Finding the pressure that gives H4C8N (P-1) the volume per atom I want

The question is at which pressure the volume per atom of H4C8N (P-1) reaches 9.13 Å³, within 0.06 Å³, and rVV10 calculations in the unnamed code are used to find it. The calculations can only be done at 0, 1, 2 and 3 GPa, not at values in between.

The search begins at 0 GPa, which gives 10.12 Å³. Because pressure lowers the volume per atom, a result that is too high points toward 1 GPa. Running that setting gives 9.53 Å³. A straight line through the last two runs reaches the target at about 1.7 GPa. The nearest available setting is 2 GPa, which gives 9.15 Å³. That meets the target within the tolerance, so we can stop here.

Here is the full list of runs, in the same order as I went through them above.

\begin{tabular}{lr}
\hline
pressure (GPa) & volume per atom (Å³) \\
\hline
0 & 10.12 \\
1 & 9.53 \\
2 & 9.15 \\
\hline
\end{tabular}